For 14 crystals of space group I-4m2, the elastic constant C12 is computed one by one with SevenNet-0 using SevenNet, until a value of 45.1 GPa within 6.0 GPa is found.

Earlier calculations have given the volume per atom for every candidate. These values are collected below.

| candidate | volume per atom (Å³) |
|---|---|
| Mg2Zn3O5 | 12.4 |
| TaSbO4 | 15.5 |
| Ti2SiGeO8 | 10.4 |
| Si2Ge3Sn | 24.1 |
| LaTaSi2O8 | 12.1 |
| MgZn4O5 | 12.4 |
| ZrVNiSi2 | 14.8 |
| LaNbSi2O8 | 12.2 |
| HfCoPtSi2 | 14.8 |
| SiGeSn2O8 | 11.5 |
| Al2Ga3Sb2As3 | 26.1 |
| CsKNClO8 | 17.0 |
| AlGa2P3 | 20.9 |
| AlIn2As2P | 26.3 |

For crystals of space group I-4m2, a lower elastic constant C12 has mostly been found together with a larger volume per atom in earlier results, and candidates are chosen on this basis.

For SiGeSn2O8, the first candidate, an elastic constant C12 of 71.7 GPa is calculated. As the value lies above the target, ZrVNiSi2 is selected, having a larger volume per atom of 14.8 Å³. It gives 173.9 GPa. The result for ZrVNiSi2 moved away from the target, contrary to the rule of thumb, so the volume per atom is evidently not the only factor. The search is continued. Since the result is too high, a larger volume per atom is required. The candidate AlIn2As2P (26.3 Å³) gives 34.4 GPa. A straight line through the last two results puts the target at a volume per atom of about 25.4 Å³. Of the candidates left, Al2Ga3Sb2As3 comes nearest, at 26.1 Å³. It gives 29.4 GPa. Contrary to the rule of thumb, the result for Al2Ga3Sb2As3 moved away from the target. The volume per atom is therefore not a sufficient guide, and the search is continued. Since the result is too low, a smaller volume per atom is required. The candidate Si2Ge3Sn (24.1 Å³) gives 42.3 GPa. The search is ended here, since this crystal is the one sought. It was found after five runs.